The question now is which of 8 crystals of space group P-43m has a mean nearest-neighbour distance of 2.7556 Å, to within 0.0200 Å. I calculate the mean nearest-neighbour distance with CHGNet 0.3.0 in the chgnet package, one candidate at a time. For every candidate the mean atomic mass is known in advance, as the following table shows.

\begin{tabular}{lr}
\hline
candidate & mean atomic mass (u) \\
\hline
AlIn3As4 & 84 \\
Ga4PN3 & 44 \\
GaAl3As4 & 56 \\
Ga4SbN3 & 55 \\
Ga4AsN3 & 49 \\
Si3GeC4 & 26 \\
Ge7C & 65 \\
In4Sb3As & 112 \\
\hline
\end{tabular}

For crystals of space group P-43m, I know from earlier results that the mean nearest-neighbour distance mostly rises with the mean atomic mass. Where I need a larger mean nearest-neighbour distance, I pick a candidate whose mean atomic mass is higher. The first candidate is GaAl3As4. It gives 2.4829 Å. The result is too low. The next candidate should have a higher mean atomic mass, so I take AlIn3As4, with 84 u, and obtain 2.5636 Å. The value falls short, so I look for a higher mean atomic mass and pick In4Sb3As, at 112 u. Its result is 2.7574 Å. This is close enough to the target of 2.7556 Å, so I stop here with this crystal after three runs.